Finding a target volume per atom among crystals of space group P-4m2

Our goal is a volume per atom of 22.712 Å³, within 0.600 Å³, among 13 crystals of space group P-4m2. We compute the volume per atom of one candidate after another with SCAN+rVV10 in VASP 6.6.1.

Our starting point is the mean atomic mass of each candidate, listed below.

| candidate | mean atomic mass (u) |
|---|---|
| Al5GaP6 | 33 |
| Al5GaAs6 | 55 |
| In2BiP | 117 |
| GaInAs2 | 84 |
| ZnHgS2 | 83 |
| MgZn3Se4 | 67 |
| Zn3CdSe4 | 78 |
| KIn3Sb2Te2 | 110 |
| LiIn3Sb2Te2 | 106 |
| Be2SeS | 32 |
| Al3CuP2Te2 | 58 |
| NaIn3Sb2Te2 | 108 |
| Al3CuAs2Te2 | 69 |

Earlier results for crystals of space group P-4m2 show that those with a higher mean atomic mass mostly have a larger volume per atom. We use this to guide the choice.

We start with LiIn3Sb2Te2, whose volume per atom comes out at 33.455 Å³.

Too high. A lower mean atomic mass should help, so we try Al3CuP2Te2 (58 u) and get 23.331 Å³.

A straight line through the last two results puts the target at a mean atomic mass of about 55 u. Of the candidates left, Al5GaAs6 comes nearest (55 u), and it gives 22.692 Å³.

With this crystal the search is complete after three runs, since it is the one we are looking for.